The task is to find, among 12 crystals that contain sulfur, a crystal with a minimum direct gap of 3.1 eV, to within 0.1 eV. Each candidate is calculated separately with PBE+D3(BJ) in Quantum ESPRESSO. The table below lists the volume per atom of each candidate from earlier calculations.

\begin{tabular}{lrr}
\hline
candidate & structure & volume per atom (Å³) \\
\hline
In4Se3S & Pm & 28.431 \\
Rb2S & antifluorite & 38.134 \\
Zn6SeS5 & P3m1 & 19.888 \\
GaIn3Se2S2 & P3m1 & 26.324 \\
NaHS & Pbcm & 16.171 \\
Li2CdSiS4 & I-4 & 20.099 \\
GeS2 & P4\_2/nmc & 21.940 \\
SnSeS & P2\_1/m & 24.070 \\
NaHS & P2\_1/m & 16.338 \\
SnS2 & P4\_2/nmc & 25.392 \\
MgCdS2 & P3m1 & 23.620 \\
LiBiSCl2 & Cmcm & 21.340 \\
\hline
\end{tabular}

The search is guided by earlier results for crystals that contain sulfur: where the volume per atom is larger, the minimum direct gap is mostly smaller.

1. First we calculate In4Se3S: the minimum direct gap is 0.4 eV.
2. The result falls short of the target. We pick a crystal with a smaller volume per atom, NaHS (Pbcm) at 16.171 Å³, and obtain 3.2 eV.

With this result the target of 3.1 eV is met, and the search among the crystals is complete.